The question here is which of 12 crystals with the Heusler structure has a density of states near the Fermi level of 0.74 states/eV per atom, within 0.03 states/eV per atom. We calculate the density of states near the Fermi level for one candidate at a time, using PW91 in VASP. From earlier calculations, the volume per atom of each candidate is already known. The values are listed below.

| candidate | volume per atom (Å³) |
|---|---|
| AlCu2Ru | 13.1 |
| LiGa2Ru | 14.0 |
| LiGa2Pt | 14.8 |
| KTl2Bi | 34.0 |
| LiMg2Ag | 18.6 |
| VFe2Si | 11.1 |
| VMn2Si | 11.4 |
| VCo2Sn | 13.6 |
| VOs2Si | 13.5 |
| ZrAlCu2 | 15.3 |
| AlCu2Pt | 13.6 |
| LiGa2Rh | 14.1 |

In crystals with the Heusler structure, as earlier results show, the density of states near the Fermi level mostly decreases as the volume per atom becomes larger. This served as our guide in the search.

First we calculate VFe2Si and obtain 0.98 states/eV per atom.

The result is above the target. We therefore pick ZrAlCu2, whose volume per atom is larger at 15.3 Å³, and obtain 0.32 states/eV per atom.

The next candidate is chosen with a straight line through the last two results, which meets the target at a volume per atom of about 12.6 Å³. This is closest to AlCu2Ru (13.1 Å³), which gives 0.63 states/eV per atom.

A linear estimate from the last two results gives a volume per atom of about 12.3 Å³. The closest remaining candidate is VMn2Si, at 11.4 Å³. It gives 0.72 states/eV per atom.

This crystal therefore meets the requirement, which completes the search after four runs.